**Matching a wanted density within a set of crystals that contain sulfur**

In this section, 12 crystals that contain sulfur were searched for one with a density of 4.2 g/cm³ to within 0.2 g/cm³. The runs were made one after another with PET-OMat-S+D3(BJ) in UPET 0.3.1. Already known for all candidates was the mean atomic mass, as shown in the following table.

```
candidate    structure  mean atomic mass (u)
ZnCd6Te6S           Cm                   110
Zr2HfS6          P-31m                    61
In4TeSe2S           Cm                    97
H2C9S2Br2N2        P-1                    21
MgZn2CdS4         P3m1                    49
InPS4              I-4                    46
W5Se4S6             Cm                    95
Ga2In2Se3S        P3m1                    80
BiSb2AsS6           Cm                    72
W3SeS5              Cm                    88
LiAl5S8          F-43m                    28
ScCd2CuS4        I-42m                    58
```

Among crystals that contain sulfur, a higher mean atomic mass had mostly gone with a higher density in earlier results. The choice of candidates followed this trend.

The first crystal calculated was In4TeSe2S. Its density came out at 5.4 g/cm³.

The value lay above the target. The next candidate therefore had a lower mean atomic mass: Ga2In2Se3S, with 80 u, which gave 5.1 g/cm³.

A linear estimate from the last two results placed the target near a mean atomic mass of 29 u. The closest remaining candidate was LiAl5S8, with 28 u, which gave 2.7 g/cm³.

By a linear estimate through the last two results, the target lay at a mean atomic mass of about 61 u. Of those not yet calculated, Zr2HfS6, at 61 u, came closest. It gave 4.7 g/cm³.

A straight line through the last two results put the target at a mean atomic mass of about 53 u. Of the candidates left, MgZn2CdS4 came nearest, at 49 u, and it gave 3.8 g/cm³.

A straight line through the two most recent results met the target at a mean atomic mass of about 54 u. Since ScCd2CuS4 came nearest with 58 u, it was taken next and gave 4.2 g/cm³.

This crystal matched the target, and the search was complete after six runs.